# ZnS (P6_3mc): finding the biaxial strain in the (0001) plane that gives a chosen density

I looked for the biaxial strain in the (0001) plane at which the density of ZnS (P6_3mc) hits 4.210 g/cm³ (tolerance 0.010 g/cm³), using PBEsol in GPAW. Runs are only available at 0, +1.5, +3 and +4.5 %.

I started at +1.5 % and got 4.130 g/cm³.

Since stretching a crystal usually lowers its density and the value so far is too low, 0 % is the next setting to try. It gives 4.214 g/cm³.

That is close enough, so the search stops after two runs.